Worked example: choosing from crystals of space group Immm that contain silicon by density

The task is to find, among 13 crystals of space group Immm that contain silicon, a crystal whose density is 5.097 g/cm³ within 0.200 g/cm³. Each candidate is calculated in turn with PBE, using VASP 6.6.1. We start from the following table, which gives the known mean atomic mass of each candidate.

```
candidate   mean atomic mass (u)
Co2IrSi6                   53.18
TiSi3O8                    21.68
NbW3Si8                    72.43
NiPd2Si6                   48.89
Co2PdSi6                   43.64
VW3Si8                     68.93
TaW3Si8                    79.76
Ti2NiSi6                   35.88
TiSiSn2O8                  36.78
Si2GeSnO8                  31.29
Hf3Si4N7                   53.28
TiNbSi2                    49.24
La3Si2N3O4                 48.24
```

Among crystals of space group Immm that contain silicon, a higher mean atomic mass has mostly gone with a higher density in earlier results, and this guides which candidate to try.

We begin with NbW3Si8, and its density is found to be 8.638 g/cm³. That is too high, so we turn to a crystal with a lower mean atomic mass: Co2PdSi6, whose mean atomic mass is 43.64 u. It gives 5.223 g/cm³. So this is the crystal we were seeking, and no further candidates need be examined.